At what share of Mg replaced by Li does the lattice parameter c of Mg4ZnO5 (C2/m) reach 7.3112 Å within 0.0020 Å? Runs with PBEsol in VASP settle this. Calculations are available only at 0, 8.33, 12.5 and 25 %, so the answer must be chosen from these settings.

A first calculation at 8.33 % yields 7.3024 Å. The result lies below the target, but one run cannot tell which way the setting should move. A run at 12.5 % gives 7.2911 Å. The last step went the wrong way, so the next run is on the other side, at 0 %. It gives 7.3115 Å. This meets the target of 7.3112 Å within the tolerance, and no further runs are needed. By interpolation, a value of precisely 7.3112 Å is expected near 0.27 %.